Calculations with r2SCAN+D3(BJ) in VASP 6.6.1 are used to find at which pressure the minimum direct gap of RuO4 (C2/c) comes to 2.48 eV, within 0.01 eV. Runs could be performed at 0, 2, 4 and 6 GPa and at no other settings.

At 0 GPa, the first run yields 2.65 eV.

With the first run placed at the extreme end of the range and its result too high, the search could only move in one direction. 4 GPa was therefore tried next, giving 2.48 eV.

The result falls within the tolerance, which concluded the search.